Tuning the volume per atom of InTlGeI3Cl3 (R3m) by biaxial strain in the (0001) plane

For InTlGeI3Cl3 (R3m), the aim is a volume per atom of 30.9 Å³ within 0.1 Å³, reached by varying the biaxial strain in the (0001) plane. The runs use rev-vdW-DF2 in VASP. Calculations are available only at the settings -3, -2, -1 and 0 %.

At -1 %, the initial run gives 31.9 Å³. It is known that stretching a crystal usually gives it more volume. As the result so far is too high, the search moves to -3 %, where the value is 30.9 Å³. This satisfies the tolerance, which concludes the search.